Which of the crystals that contain gallium has the wanted minimum direct gap

We search 12 crystals that contain gallium for a minimum direct gap of 2.37 eV, with a tolerance of 0.10 eV. Candidates are calculated one by one using revPBE in GPAW. The following table gives the volume per atom of the candidates, taken from earlier calculations.

```
candidate    structure  volume per atom (Å³)
ScAlGa2O6           R3                10.426
ScAl2GaO6           R3                10.096
Ga2AsP             R3m                23.027
YAl2GaN4          P3m1                13.009
GaN        zinc blende                12.338
Al2GaInN4         P3m1                12.501
ScAlGaN3          I4mm                10.193
Ga5InAsP5         P3m1                22.955
GaBP2             P3m1                16.559
Al2GaN3          I-4m2                11.348
Ga3As2P           P3m1                23.498
GaP        zinc blende                21.682
```

Among crystals that contain gallium, a larger volume per atom has mostly gone with a smaller minimum direct gap in earlier results. The search uses this to choose candidates.

The first candidate is Ga3As2P. Its minimum direct gap comes out as 0.39 eV.

We need a higher value and therefore a smaller volume per atom. The next candidate, YAl2GaN4 (13.009 Å³), yields 2.39 eV.

The search ends with this crystal, which meets the target after two runs.